The question is which of 11 crystals of space group P-3m1 has a volume per atom within 0.500 Å³ of 11.289 Å³. SevenNet-l3i5 calculations in SevenNet 0.13.0 are done for one candidate at a time.

The table lists the mean atomic mass of the candidates, which is already available.

```
candidate    mean atomic mass (u)
Sc2BN3                         24
Mg3Bi2                         98
Ti3CN2                         31
Co2RuSi6                       43
Ti3Nb3Al2C4                    44
LuScTi2O6                      41
ZnCu2SiO4                      36
CoRu                           80
MnCrAs2                        64
Cr3NiBi4                      131
Sr4Nb2O9                       45
```

For crystals of space group P-3m1, earlier results indicate that the volume per atom is mostly larger when the mean atomic mass is higher. This rule guided the next choice.

The search begins with LuScTi2O6, which gives 12.035 Å³. The value is above the target, and ZnCu2SiO4, with a lower mean atomic mass of 36 u, is tried next. It gives 10.941 Å³. With this result the search is complete: this crystal is the one required.